For LaScO3 (P-6m2), the pressure required for a mean nearest-neighbour distance of 2.2002 Å within 0.0030 Å is located by successive rev-vdW-DF2 runs in VASP. Calculations are available only at the following settings: 0, 1.5, 3 and 6 GPa.

Starting at 3 GPa, the calculation returns 2.2062 Å.

The current value is too high. Since pressure usually brings the atoms closer together, the next run uses 6 GPa and gives 2.1897 Å. No available setting reproduces 2.2002 Å within the tolerance. The results for 3 GPa and 6 GPa, which are neighbours, lie on either side of it. Of the two, 3 GPa is closer, at 2.2062 Å. A linear estimate between them gives about 4.1 GPa.